Calculations with TPSS in VASP serve to find the strain along [0001] under uniaxial stress that brings the band gap of La2SeO2 (P-3m1) to 2.60 eV, to within 0.01 eV. Geometries come from a separate, earlier relaxation with PBEsol. Calculations are available only at -2, -1, 0, +1 and +2 %, so the answer must be chosen from these settings.

The first run, at 0 %, gives 2.55 eV. The value is too low so far, and the direction of change is not yet known, so -1 % is tried next. The result is 2.60 eV. The target of 2.60 eV is thereby reached within the tolerance, after two runs in total.